### Cd3Br4F2 (I4/mmm): finding the right share of Br replaced by Cl for a target lattice parameter a

So for Cd3Br4F2 (I4/mmm), we're looking for the share of Br replaced by Cl where the lattice parameter a comes out at 7.916 Å, within 0.020 Å. The runs are PBE, done in Quantum ESPRESSO 7.5. The choices are 0, 25, 50, 75 and 100 %. Those are the only settings we can run.

First run: 100 %. Result: 7.724 Å. Too low at the extreme setting. So we can drop that end and look only the other way. 75 % is next. The result is 7.816 Å. The straight line through the last two results reaches the target near 48 %. So next is 50 %, the closest we have. That gives 7.910 Å. Close enough to 7.916 Å. We can stop.